Selecting among crystals of four elements by band gap

The question to be answered is which of 12 crystals of four elements has a band gap of 2.06 eV, within 0.10 eV. The band gap is calculated for one candidate at a time with PBE in CP2K. Prior to these calculations, each crystal structure was relaxed with r2SCAN.

Below, each candidate is listed together with its known mean atomic mass.

| candidate | mean atomic mass (u) |
|---|---|
| Cd2HgTeS2 (P3m1) | 102.86 |
| Sc2CdSnO6 (P-6m2) | 41.70 |
| Mg2ZrSnO6 (I4/m) | 35.45 |
| ZrSi2GeO8 (P3) | 29.00 |
| AlInCdO4 (Imma) | 45.46 |
| Ge3SnTe2Se2 (Pmmm) | 93.72 |
| BaCaHf2O6 (P4/mmm) | 63.04 |
| La2TiFeO6 (Amm2) | 47.75 |
| Sc2Al3InN6 (Amm2) | 30.81 |
| YNbZn2O6 (Cc) | 40.86 |
| ZrNb2CN2 (P3m1) | 52.84 |
| HfTi2VO8 (Cm) | 37.76 |

The selection is guided by earlier results for crystals of four elements, in which a higher mean atomic mass mostly accompanies a smaller band gap. Sc2CdSnO6 is calculated first. The result is 0.00 eV. As the result is too low, ZrSi2GeO8 is taken next, its mean atomic mass of 29.00 u being lower. The calculation gives 4.62 eV. The linear estimate from the last two results is a mean atomic mass of about 36.04 u. Since Mg2ZrSnO6, at 35.45 u, is the closest candidate remaining, it is calculated next, giving 2.11 eV. The crystal sought has thus been found, after three runs.